The objective is to find, among 11 crystals of space group Immm, a crystal whose effective hole mass is 1.252 mₑ within 0.050 mₑ. Each candidate is calculated separately with PBEsol in the unnamed code. The following table summarises the minimum direct gap of the candidates, taken from earlier calculations.

| candidate | minimum direct gap (eV) |
|---|---|
| SrCa2O3 | 2.832 |
| Sc3Al2N5 | 1.035 |
| Sc2TeS2 | 1.079 |
| Sc4GaN5 | 0.747 |
| NaLiCu2Se2 | 0.793 |
| Al3In2N5 | 2.114 |
| Si3GeO8 | 3.813 |
| Hf2GeSnO8 | 1.974 |
| HfGe3O8 | 1.592 |
| SiGe2SnO8 | 1.956 |
| Mg2SnSe3 | 0.936 |

Previous results for crystals of space group Immm suggest that a larger minimum direct gap is mostly accompanied by a larger effective hole mass. The next candidate is chosen on this basis. Starting with SrCa2O3, the calculation yields an effective hole mass of 1.177 mₑ. Since the result falls short of the target, the next candidate should have a larger minimum direct gap. This is Si3GeO8 (3.813 eV), which gives 1.269 mₑ. This crystal matches the target of 1.252 mₑ within the tolerance. The search ends after two runs.